Using Quantum ESPRESSO 7.5 with AM05, I determine which of 8 elemental crystals has a maximum atomic spin moment of 2.2 μB, to within 0.1 μB, by calculating one candidate after another. From earlier calculations I already have the density of states near the Fermi level for every candidate:

| candidate | DOS within 0.2 eV of the Fermi level (states/eV per atom) |
|---|---|
| Ni (I4/mmm) | 1.4 |
| Co (fcc) | 1.1 |
| Ni (bcc) | 1.7 |
| Co (hcp) | 0.8 |
| Fe (bcc) | 0.9 |
| Co (bcc) | 1.5 |
| Ir (bcc) | 1.9 |
| Co (I4/mmm) | 1.3 |

In earlier results for elemental crystals, the ones with a higher density of states near the Fermi level have mostly shown a smaller maximum atomic spin moment. This guides which candidate I try next. My first calculation is for Ir. It gives 0.4 μB. Since the result falls short of the target, I choose Fe, with a lower density of states near the Fermi level of 0.9 states/eV per atom. It yields 2.2 μB. This crystal is the one I was looking for, so the search ends here.